The aim is the biaxial strain in the (001) plane at which the mean nearest-neighbour distance of Sc2GeTe2Se2 (Imm2) comes to 2.664 Å, within 0.001 Å. The runs use LDA in GPAW 26.7.0. The accessible settings are limited to -3, -2, -1 and 0 %.

The first run, at 0 %, gives 2.669 Å. The current value is too high, and stretching a crystal usually moves its atoms apart. This points to -2 % as the next setting. It gives 2.661 Å. A straight line through the two latest results meets the target near -1.2 %, so the next run uses -1 % and gives 2.665 Å. The value falls within the tolerance, and no further runs are needed.

The runs, in the order performed, are as follows.

```
strain (%)  mean nearest-neighbour distance (Å)
0                                         2.669
-2                                        2.661
-1                                        2.665
```